## Which shear strain between [001] and [110] gives GaSb (zinc blende) the wanted band gap

Question: for which shear strain between [001] and [110] is the band gap of GaSb (zinc blende) equal to 0.26 eV, within 0.01 eV? I settle it with calculations at the r2SCAN level in VASP 6.6.1. Only the following settings can be computed: 0, +1.2, +2.4 and +3.6 %.

I start at 0 %, which gives 0.39 eV. Starting from the extreme setting gave a value that is too high, so I move inward to +1.2 %. The result is 0.35 eV. The straight line through the last two runs crosses the target at about +3.9 %. I therefore calculate at +3.6 %, the nearest setting, which yields 0.26 eV. The result lies within the tolerance, and I end the search.

The table below lists every run I made, in the order I made them.

```
strain (%)  band gap (eV)
0                    0.39
1.2                  0.35
3.6                  0.26
```